This exercise looks for a Debye temperature of 465 K, within 20 K, among 12 crystals of space group R-3. Candidates are run one after the other with SevenNet-0 in SevenNet.

For each candidate the mean nearest-neighbour distance is already known from previous calculations, as shown below.

```
candidate  mean nearest-neighbour distance (Å)
Ca3MgTe8                                2.8934
La3Au4                                  3.0665
Li2TaPO6                                1.8023
CaAl2SnO6                               1.9628
MnCoO3                                  1.9444
Sr2TaBiO6                               2.1482
TaSn2BiO6                               2.1273
Zr3Au4                                  2.8064
CsAuC2N2                                1.6610
ZrNiO3                                  2.0626
La2HfPbO6                               2.2020
La2AlBiO6                               2.0909
```

Earlier results for crystals of space group R-3 show that those with a larger mean nearest-neighbour distance mostly have a lower Debye temperature. This guides the choice of the next candidate.

First we calculate Ca3MgTe8: the Debye temperature is 91 K.

The result falls short of the target. We pick a crystal with a smaller mean nearest-neighbour distance, CaAl2SnO6 at 1.9628 Å, and obtain 544 K.

A straight line through the last two results puts the target at a mean nearest-neighbour distance of about 2.1251 Å. Of those left, TaSn2BiO6 comes nearest (2.1273 Å), and it gives 240 K.

Drawing a straight line through the last two results gives a mean nearest-neighbour distance of about 2.0055 Å for the target. Next, then, is ZrNiO3 (2.0626 Å), with 466 K.

This crystal is the one that was looked for, and the search ends.